# ZrS2 (CdI2 type): band gap as controlled by number of layers

Target: a band gap of 0.825 eV ± 0.010 eV for ZrS2 (CdI2 type). The setting varied is number of layers, and each run is an LDA calculation in SIESTA 5.4.2. Geometry relaxation was done separately with PBE+D3(BJ), and the resulting structures were used as they stood. The available settings are limited to 1, 2, 3 and 4 layers.

Run 1 is at 4 layers and gives 0.754 eV. An undershoot at the very first run, which used the outermost setting, leaves a single direction open. Moving one step in that direction, to 3 layers, gives 0.822 eV. As this is close enough to the target of 0.825 eV, no further runs were needed.